Controlling the mean nearest-neighbour distance of Y3ScCu4 (Im-3m) with the biaxial strain in the (001) plane

To find the biaxial strain in the (001) plane at which Y3ScCu4 (Im-3m) has a mean nearest-neighbour distance of 2.9551 Å (within 0.0030 Å), I ran PBE calculations in VASP. Only -3, -1.5, 0, +1.5 and +3 % are available as settings for the runs.

I started at -3 %, which gives 2.9422 Å. So far the value is too low. The next setting follows from the fact that stretching a crystal usually moves its atoms apart, which points to 0 %. Its result is 2.9712 Å. Drawing a straight line through the last two results gives roughly -1.7 %. The next run is at -1.5 %, the nearest available setting, and gives 2.9561 Å. This is close enough to 2.9551 Å, and the search ends after three runs.

The runs from the description above, listed in the order they were done:

```
strain (%)  mean nearest-neighbour distance (Å)
-3                                       2.9422
0                                        2.9712
-1.5                                     2.9561
```